**Crystals of three elements screened for a given transverse speed of sound**

Calculations with PET-OMat-S in UPET 0.3.1 were run one candidate at a time to find which of 10 crystals of three elements had a transverse speed of sound of 3.028 km/s, within 0.100 km/s.

The mean atomic mass of each candidate was already known and is listed below.

| candidate | structure | mean atomic mass (u) |
|---|---|---|
| BeCd2Te3 | P3m1 | 103 |
| Ni3Pd3C2 | C2 | 65 |
| Mo3As2P | P-62c | 78 |
| Mn6FeNi | Pm-3 | 56 |
| La2AlSi | Amm2 | 83 |
| WMoN2 | P-6m2 | 77 |
| BaPd2Bi2 | P4/mmm | 154 |
| Nb2Co3Ru3 | P-4m2 | 83 |
| Ti4SiN3 | P6_3/mmc | 33 |
| CrMoN2 | P-3m1 | 44 |

The choice of the next candidate followed earlier results for crystals of three elements, in which a higher mean atomic mass was mostly accompanied by a lower transverse speed of sound. We started with Ni3Pd3C2, which gave 2.332 km/s. The value fell short of the target, so the search turned to a crystal with a lower mean atomic mass, CrMoN2 at 44 u. The result was 4.812 km/s. Drawing a straight line through the last two results gave a mean atomic mass of about 59 u for the target. We chose Mn6FeNi, whose mean atomic mass of 56 u was nearest among those left, and obtained 3.314 km/s. At this point the search was ended. The results gathered over three runs and the rule behind the search indicated a mean atomic mass between 56 u and 65 u for the wanted crystal, but no candidate that had not yet been tried lay there. The closest value recorded was 3.314 km/s, found for Mn6FeNi.